Target: mean nearest-neighbour distance of Nb2C (CdI2 type) equal to 2.128 Å (tolerance 0.002 Å). Varied: thickness of a film with (10-10) faces. Method: PBE, GPAW 26.7.0. Calculations are available only at 5.4, 8.1, 10.8 and 13.6 Å.

The first run, at 8.1 Å, gives 2.148 Å. The value is above the target, and the direction of change is not yet known. A second run at 13.6 Å gives 2.165 Å. Reversing direction, the run at 5.4 Å gives 2.127 Å. This value meets the target within the tolerance, and the search is finished after three runs.

All runs, in chronological order:

```
thickness (Å)  mean nearest-neighbour distance (Å)
8.1                                          2.148
13.6                                         2.165
5.4                                          2.127
```